**Finding a crystal with a wanted minimum direct gap among crystals of two elements**

Goal of this workflow: among 17 crystals of two elements, find one whose minimum direct gap is within 0.200 eV of 2.141 eV. The candidates are calculated one at a time in VASP at the HSE06 level. The structures used here were relaxed beforehand with LDA. For every candidate the mean atomic mass is known in advance, as shown here.

| candidate | mean atomic mass (u) |
|---|---|
| GeO2 (P3_121) | 35 |
| GeO2 (Fd-3m) | 35 |
| GeSe2 (P3_221) | 77 |
| K2Te (antifluorite) | 69 |
| Cu2O (Pn-3m) | 48 |
| Al4Ge (R-3m) | 36 |
| Ga2S3 (Imm2) | 47 |
| Li2Se (antifluorite) | 31 |
| Si3As4 (P-43m) | 55 |
| TiO2 (I4_1/amd) | 27 |
| GeS2 (P3_221) | 46 |
| TiO2 (P4_2/mnm) | 27 |
| SiGe9 (I-4m2) | 68 |
| PbTe (rock salt) | 167 |
| Na2Se (antifluorite) | 42 |
| SiC (wurtzite) | 20 |
| K3Sb (Fm-3m) | 60 |

For crystals of two elements, earlier calculations suggest that as mean atomic mass rises, minimum direct gap tends to fall. The choice of the next candidate follows this trend. We start with GeS2, which gives 2.845 eV. We need to come down, so we try K3Sb, whose mean atomic mass of 60 u is higher. The calculation gives 1.853 eV. The last two results, joined by a straight line, point to a mean atomic mass near 56 u. Running Si3As4, whose mean atomic mass of 55 u is the nearest among those left, gives 0.911 eV. The rule of thumb did not hold for Si3As4, whose result moved away from the target. So mean atomic mass alone does not decide it. Since we fell short, the next choice is Ga2S3, with a lower mean atomic mass of 47 u. Its result is 2.744 eV. Above target. Going to a higher mean atomic mass, we calculate Cu2O (48 u) and get 2.221 eV. This is the crystal we were looking for, and the search ends here.